## Crystals of space group Pm: search for a given band gap

To find which of 12 crystals of space group Pm reaches a band gap of 4.630 eV within 0.100 eV, we ran HSE06@PBE calculations in GPAW, one candidate at a time. Before these calculations, all structures had already been relaxed with PBEsol. Each candidate's mean atomic mass was available before the search:

| candidate | mean atomic mass (u) |
|---|---|
| K2H2SO | 21.4 |
| AlGa2InAs3P | 67.1 |
| Li4H8Br3ClO4 | 18.7 |
| LiNbAlSbO6 | 34.5 |
| AlGa7As5P3 | 61.4 |
| Al2In2SbAsP2 | 67.8 |
| Li4Cd2SiGeO8 | 30.1 |
| K2Ag4IBrCl4 | 71.5 |
| Al3GaO6 | 24.7 |
| GeSn5N8 | 55.6 |
| Al5GaP6 | 32.5 |
| YAl2Ga4InN8 | 40.5 |

Earlier results for crystals of space group Pm showed that those with a higher mean atomic mass mostly have a smaller band gap. This guided the choice of candidates.

First calculated was K2Ag4IBrCl4, with a band gap of 3.213 eV.

Too low. The next candidate, GeSn5N8, had a lower mean atomic mass of 55.6 u and came out at 1.416 eV.

For GeSn5N8, the value moved away from the target, which showed that the mean atomic mass was not the only factor. We carried on with the search. Since the result was too low, we chose K2H2SO, with a lower mean atomic mass (21.4 u). Its result was 4.616 eV.

It was within the tolerance, so this crystal was the one sought and the search stopped.